## The biaxial strain in the (111) plane at which YPtBi (half-Heusler) reaches a target volume per atom

This section looks at the volume per atom of YPtBi (half-Heusler). We look for the biaxial strain in the (111) plane where it equals 23.3 Å³, within 0.1 Å³. All runs use PBEsol in VASP. Only the following settings are possible for the runs: -4.5, -3, -1.5 and 0 %.

The first result, at 0 %, is 24.5 Å³. The value so far is too high. We know that stretching a crystal usually gives it more volume. So the next run used -3 %. It gave 23.7 Å³. We draw a straight line through the last two results. It meets the target at about -4.5 %. So we run at -4.5 %, the closest available setting, and get 23.3 Å³. That is close enough to the target of 23.3 Å³. The search stops here.

The next table shows every run in the order it was done.

| strain (%) | volume per atom (Å³) |
|---|---|
| 0 | 24.5 |
| -3 | 23.7 |
| -4.5 | 23.3 |